The search covers 11 crystals of space group P3m1 and looks for a band gap of 5.107 eV within 0.200 eV. Each candidate is calculated in turn with evGW0@r2SCAN in VASP. All calculations use structures relaxed earlier with PBEsol.

The following table gives the mean atomic mass of every candidate, known in advance.

```
candidate  mean atomic mass (u)
InBN2                      38.4
Al2GaInN4                  36.8
GaBN2                      27.1
Al2InBN4                   29.5
HgSnS2                     95.9
Ba2NiPtO6                  62.4
ScBN2                      20.9
YAl2InN4                   39.2
AlBN2                      16.5
ZnHgSeS                    94.3
ScAl2InN4                  33.7
```

Among crystals of space group P3m1, earlier results show that a higher mean atomic mass mostly goes with a smaller band gap. This guides the choice of candidates.

Run 1: ZnHgSeS, giving 1.199 eV. To raise the result, GaBN2 is tried, with a lower mean atomic mass of 27.1 u. It gives 5.177 eV. The search stops here, since this crystal matches 5.107 eV.